I searched for the biaxial strain in the (001) plane at which the calculated Fermi velocity of TiNbGe2 (Cmmm) equals 4.08 ×10⁵ m/s within 0.01 ×10⁵ m/s. All runs used PBE in SIESTA 5.4.2. Only a fixed set of settings could be run, namely -1.5, -1, -0.5 and 0 %.

At −0.5 %, the first calculation yielded 4.04 ×10⁵ m/s. The result lay below the target, and with only one run the direction was unclear. A run at 0 % gave 4.01 ×10⁵ m/s.

A straight line through the last two runs reaches the target at about −1.17 %. The nearest available setting is −1 %, and it gave 4.08 ×10⁵ m/s. The result meets the target of 4.08 ×10⁵ m/s within the tolerance, which ended the search after three runs.